### Worked example: searching crystals of four elements for a given minimum direct gap

Suppose a minimum direct gap of 2.07 eV is required, within 0.10 eV. Which of 9 crystals of four elements provides it? We calculate candidates one at a time, using VASP with evGW@r2SCAN. The crystal structures used here had previously been relaxed with r2SCAN. For every candidate, the mean atomic mass is known in advance:

| candidate | mean atomic mass (u) |
|---|---|
| Ga6SbAsP4 (C222) | 62 |
| AlHgAsSe (R3m) | 95 |
| Al6SbAsP4 (C222) | 40 |
| In6SbAsP4 (C222) | 84 |
| GaIn4As2P3 (Imm2) | 77 |
| Mg2ZnCdO4 (P3m1) | 36 |
| Ba2TaAlO6 (Fm-3m) | 58 |
| Ag6AsPS8 (Pm) | 63 |
| Ba2TaBiO6 (Fm-3m) | 76 |

For crystals of four elements, a higher mean atomic mass mostly goes with a smaller minimum direct gap, as earlier results show. We use this to choose.

To start, we take In6SbAsP4, which gives 0.70 eV.

To bring the value up, the next candidate has a lower mean atomic mass: Ag6AsPS8 (63 u). It returns 2.08 eV.

With this crystal the search ends after two runs.